At which strain along [010] under uniaxial stress does the transverse strain of ZrSnSe2S2 (C2) come to -0.765 %, to within 0.200 %? Calculations with PBE in GPAW are used to find out. Settings other than -3, -1.5, +1.5 and +3 % cannot be run.

The first run, at -3 %, gives 1.641 %.

The last value is too high. Because a crystal that is stretched in one direction usually shrinks across it, the search moves to -1.5 %. The result there is 0.824 %.

A straight line through the last two runs reaches the target at about +1.4 %. The nearest available setting is +1.5 %, which gives -0.856 %.

This meets the target of -0.765 % within the tolerance, and the search stops here.